For Ta2Nb2C3 (R3m), the volume per atom is to be brought to 12.180 Å³, within 0.030 Å³, by choosing the share of Nb replaced by Mo. Calculations with PBEsol in the unnamed code at different settings settle the question. Calculations are available only at 0, 25, 50, 75 and 100 %, so the answer has to be chosen from among these settings.

At 50 %, the first run gives a value of 11.878 Å³. This is too low, and with a single run it is not clear which way to go, so a second run is made at 25 %. It gives 11.992 Å³.

The direction was right, but the step was too small. Going on to 0 % yields 12.170 Å³. This is within the tolerance, so the search ends here after three runs.